This section asks what pressure brings the volume per atom of HfN (rock salt) to 11.10 Å³. A tolerance of 0.07 Å³ applies, and the calculations use PET-OMat-S in UPET 0.3.1. Calculations are available only at 0, 5, 10 and 20 GPa.

The search begins at 0 GPa, which yields 11.65 Å³. The value so far is too high. It is known that pressure lowers the volume per atom. The next run therefore uses 5 GPa, which gives 11.43 Å³. Fitting a straight line through the last two runs suggests about 12.5 GPa. At 10 GPa, the nearest available setting, the value is 11.23 Å³. The direction was correct, but the step was too short. The search continues at 20 GPa, which yields 10.90 Å³. No available setting meets the target of 11.10 Å³. The results for 10 GPa and 20 GPa lie on either side of it. 10 GPa comes closest, at 11.23 Å³. Linear interpolation places the target near 13.9 GPa.